**Finding the wanted effective electron mass among crystals that contain boron**

You want to know which of 17 crystals that contain boron comes to an effective electron mass of 0.66 mₑ, give or take 0.01 mₑ. I work through them one at a time with MS2 in GPAW 26.7.0. The band gap of each candidate is known from earlier calculations and appears in the table below.

<table>
<tr><th>candidate</th><th>structure</th><th>band gap (eV)</th></tr>
<tr><td>GaBN2</td><td>R3m</td><td>2.93</td></tr>
<tr><td>AlBAs2</td><td>P-4m2</td><td>1.05</td></tr>
<tr><td>LuBO3</td><td>R-3c</td><td>5.35</td></tr>
<tr><td>BN</td><td>zinc blende</td><td>4.96</td></tr>
<tr><td>BAsO4</td><td>I-4</td><td>4.99</td></tr>
<tr><td>B2SbP</td><td>P-4m2</td><td>0.89</td></tr>
<tr><td>GaBN2</td><td>P3m1</td><td>3.13</td></tr>
<tr><td>In3BP4</td><td>P-43m</td><td>0.67</td></tr>
<tr><td>BSb</td><td>zinc blende</td><td>0.85</td></tr>
<tr><td>InBP2</td><td>P-4m2</td><td>0.58</td></tr>
<tr><td>AlB2AsP2</td><td>P3m1</td><td>0.94</td></tr>
<tr><td>InBN2</td><td>P3m1</td><td>0.84</td></tr>
<tr><td>B2PN</td><td>R3m</td><td>0.78</td></tr>
<tr><td>InBO3</td><td>R-3c</td><td>3.23</td></tr>
<tr><td>BAs</td><td>zinc blende</td><td>1.54</td></tr>
<tr><td>InBN2</td><td>P-4m2</td><td>0.91</td></tr>
<tr><td>BP</td><td>zinc blende</td><td>1.71</td></tr>
</table>

The choice follows a trend from earlier results for crystals that contain boron: a larger band gap mostly comes with a larger effective electron mass.

1. AlB2AsP2 goes first, at 0.38 mₑ.
2. That is too low, so I take a crystal with a larger band gap next: BAsO4, whose band gap is 4.99 eV. It gives 0.66 mₑ.

That is within the tolerance, so this is the crystal the search was for.